The target is an effective electron mass of 0.18 mₑ, within 0.02 mₑ, among 8 crystals that contain oxygen. The effective electron mass is obtained for one candidate at a time from vdW-DF-C09 calculations in SIESTA 5.4.2. All values refer to crystal structures that had been relaxed with PBEsol in an earlier step.

The table below gives, for each candidate, the band gap from earlier calculations.

| candidate | structure | band gap (eV) |
|---|---|---|
| Mg2GeSnO6 | R3 | 3.109 |
| HfGeO4 | P-4m2 | 1.068 |
| ZrSnPb2O6 | Fm-3m | 2.466 |
| ScBiO3 | R3c | 3.059 |
| GaInO3 | Cm | 1.376 |
| LuTa4AgO12 | P-1 | 2.355 |
| CdPbSb4O12 | P-31m | 1.764 |
| Sr2ZrHfO6 | P4mm | 3.381 |

The choice is guided by earlier results for crystals that contain oxygen, in which those with a larger band gap mostly also have a larger effective electron mass. A first calculation for Mg2GeSnO6 yields 0.30 mₑ. This is too high, so a crystal with a smaller band gap is taken next: ScBiO3, whose band gap is 3.059 eV. It gives 0.73 mₑ. The result for ScBiO3 does not follow the rule of thumb, as it moved away from the target. The band gap is therefore not all that matters, and the search is continued. With the value too high, CdPbSb4O12 is chosen next for its smaller band gap of 1.764 eV. Its result is 0.31 mₑ. A straight line through the last two results puts the target at a band gap of about 1.363 eV. Of the remaining candidates, GaInO3 comes nearest (1.376 eV), and it gives 0.19 mₑ. The result matches the target of 0.18 mₑ, so this is the crystal that was looked for.